The task is to find which of 14 crystals of space group Imm2 has a Debye temperature of 228.01 K, within 20.00 K. The Debye temperature is calculated for one candidate at a time, with PET-OMat-S in UPET. For each candidate, the mean nearest-neighbour distance is known from previous calculations. The table collects these values.

\begin{tabular}{lr}
\hline
candidate & mean nearest-neighbour distance (Å) \\
\hline
HfCrN2 & 2.1267 \\
Al2In3Sb3As2 & 2.6852 \\
Ga2MoB2 & 2.0396 \\
Ga2InSbN2 & 2.1848 \\
In3SbAsP & 2.6823 \\
Nb3CrN4 & 2.1650 \\
HfWN2 & 2.2171 \\
ZnCdHgTe3 & 2.7840 \\
VNiCu & 2.5109 \\
HfVN2 & 2.1502 \\
Al6Co2NiPtRh2 & 2.5139 \\
TaNb2CN2 & 2.1809 \\
HfMoN2 & 2.2155 \\
Ta5CrC3N3 & 2.0501 \\
\hline
\end{tabular}

Earlier results cover crystals of space group Imm2. In them, a lower Debye temperature usually accompanies a larger mean nearest-neighbour distance. That trend guides which candidate comes next.

The search starts with HfMoN2. The result is 548.50 K.

That is too high. The next candidate has a larger mean nearest-neighbour distance. It is Al2In3Sb3As2, with a mean nearest-neighbour distance of 2.6852 Å. It gives 234.57 K.

That is the crystal looked for. No further candidates are needed.